The search looks among 10 crystals of space group Ama2 that contain oxygen for one with a formation energy of -1.81 eV/atom ± 0.04 eV/atom. Candidates are calculated one by one with PBE+U in VASP.

The following table gives the known mean atomic mass of every candidate.

```json
[
  {"candidate": "Fe2SnBi3O8", "mean atomic mass (u)": 70},
  {"candidate": "Ba3TiFe2O8", "mean atomic mass (u)": 50},
  {"candidate": "Mn2PbSb3O8", "mean atomic mass (u)": 58},
  {"candidate": "Fe2PbSb3O8", "mean atomic mass (u)": 58},
  {"candidate": "K2Co2Ge2O7", "mean atomic mass (u)": 35},
  {"candidate": "Na2Co2Ge2O7", "mean atomic mass (u)": 32},
  {"candidate": "V3CrO4F4", "mean atomic mass (u)": 29},
  {"candidate": "Li2Mn2Si2O7", "mean atomic mass (u)": 22},
  {"candidate": "Ni2Ag2Si2O7", "mean atomic mass (u)": 39},
  {"candidate": "Li2Co2Ge2O7", "mean atomic mass (u)": 30}
]
```

For crystals of space group Ama2 that contain oxygen, earlier results indicate that the formation energy is mostly higher where the mean atomic mass is higher. The choice of candidates follows this trend.

We start with Ni2Ag2Si2O7: -1.87 eV/atom.

To bring the value up, Mn2PbSb3O8 is chosen for its higher mean atomic mass of 58 u. It yields -1.82 eV/atom.

The search therefore ends: this is the crystal sought.